This search looks for a crystal with a density of 3.618 g/cm³, within 0.400 g/cm³, among 14 crystals of two elements. Each candidate is calculated separately with PBE as implemented in the unnamed code.

The table below gives the known mean atomic mass of every candidate.

| candidate | structure | mean atomic mass (u) |
|---|---|---|
| Ti2Br3 | P-3m1 | 67.1 |
| NaTi | R-3m | 35.4 |
| AuIr | rock salt | 194.6 |
| BP | Ibam | 20.9 |
| CsAg3 | Cu3Au type | 114.1 |
| TaTl | rock salt | 192.7 |
| GeSe | Pnma | 75.8 |
| HgBr3 | P6_3/mmc | 110.1 |
| Al2Ni | P-3m1 | 37.6 |
| Mn3H | Cu3Au type | 41.5 |
| SiN | wurtzite | 21.0 |
| Cu3S | Cu3Au type | 55.7 |
| Y2Si | Pnnm | 68.6 |
| RuSi4 | F-43m | 42.7 |

Earlier results for crystals of two elements show that those with a higher mean atomic mass mostly have a higher density. This guides the choice of candidates.

1. HgBr3 is calculated first. Its density is 5.414 g/cm³.
2. This is above the target, so a crystal with a lower mean atomic mass is taken next: Y2Si, with a mean atomic mass of 68.6 u. It gives 3.796 g/cm³.

This lies within the tolerance, which identifies this crystal as the one sought.